# A target change in volume per atom among point defects in crystals that contain carbon

We search 15 point defects in crystals that contain carbon for a change in volume per atom of 5.2 %, within 0.3 %. Candidates are calculated one by one with SevenNet-l3i5 in SevenNet.

We already know the distances to the site's neighbours from earlier calculations. They are:

```
candidate   crystal structure                      defect  mean distance to neighbours (Å)
Mg2C3                    Pnnm  Ba-doped, cell of 30 atoms                             2.72
Zr2AlC               P6_3/mmc   B-doped, cell of 32 atoms                             2.36
ZnGeCS             I2_12_12_1  Sb-doped, cell of 32 atoms                             2.56
Ta2NbC3                 P-3m1   N-doped, cell of 24 atoms                             2.28
ZrTa4C5                  R-3m  Na-doped, cell of 40 atoms                             2.39
CoNiC2O6                  R-3  Cu-doped, cell of 40 atoms                             2.13
ZrTa6C7                  R-3m   P-doped, cell of 42 atoms                             2.48
CaH2CClO3                C2/m  Sc-doped, cell of 32 atoms                             2.37
TaNbC2                 P4/mmm  Zr-doped, cell of 32 atoms                             2.27
ZrNbCN                 P4/mmm                     12.5% V                             2.17
Ti4WC5                   R-3m                       20% S                             2.51
Zr3CN                     R3c   O-doped, cell of 30 atoms                             2.32
Ta4VC5                   R-3m                     6.67% P                             2.45
Ti2Ta2NbC5                R3m                     6.67% B                             2.29
Hf2CN                    R-3m   O-doped, cell of 28 atoms                             2.36
```

A guide for point defects in crystals that contain carbon: when the distance to the site's neighbours is larger, the change in volume per atom is mostly larger. Earlier results show this.

The first candidate is O-doped Hf2CN. Its change in volume per atom comes out as 0.4 %.

The result falls short of the target, so a larger distance to the site's neighbours is needed. Sb-doped ZnGeCS has 2.56 Å and gives 2.3 %.

The value is too low. Next comes Ba-doped Mg2C3, whose distance to the site's neighbours is larger, at 2.72 Å. It gives 5.4 %.

The target was 5.2 %, and this crystal meets it. We stop after three runs.